The task is to find, among 12 crystals of space group R-3m, one with a density of 2.297 g/cm³, give or take 0.200 g/cm³. Candidates are calculated one by one with r2SCAN in VASP.

What we do know beforehand is the mean atomic mass of every candidate, as follows.

| candidate | mean atomic mass (u) |
|---|---|
| Ba2PI | 108 |
| Ge2TeS | 76 |
| Hg2TeS | 140 |
| MgSi2 | 27 |
| Cs2CdSe2O6 | 57 |
| V5CN4 | 32 |
| GeBi2Te2Se2 | 129 |
| Co3CuPd4O8 | 50 |
| RbIrS2 | 85 |
| ScAlSiO | 29 |
| KCrO2 | 31 |
| K4ZnAs2 | 53 |

Among crystals of space group R-3m, a higher mean atomic mass has usually gone hand in hand with a higher density. That pattern steers the search.

1. Beginning with Hg2TeS, we obtain a density of 9.422 g/cm³.
2. Since the value is above the target, a crystal with a lower mean atomic mass comes next. ScAlSiO, whose mean atomic mass is 29 u, yields 3.014 g/cm³.
3. That is too high, so the next candidate should have a lower mean atomic mass: MgSi2, with 27 u. It gives 2.331 g/cm³.

That settles it: this is the crystal that meets the target of 2.297 g/cm³.